# Pressure needed for a chosen lattice parameter a in CoSi2 (fluorite)

I look for the pressure that gives CoSi2 (fluorite) a lattice parameter a of 5.16 Å, within 0.01 Å. Method: PBEsol, run in the unnamed plane-wave code. I can only run the calculation at 0, 5, 10, 15 and 20 GPa.

Starting point 5 GPa. Result: 5.27 Å.

Current result: too high. Because pressure usually shortens the lattice parameters, the next setting is 15 GPa. It gives 5.20 Å.

A straight line through the last two runs reaches the target at about 20.7 GPa. The nearest setting available is 20 GPa, which gives 5.16 Å.

That is within the tolerance, so I stop here.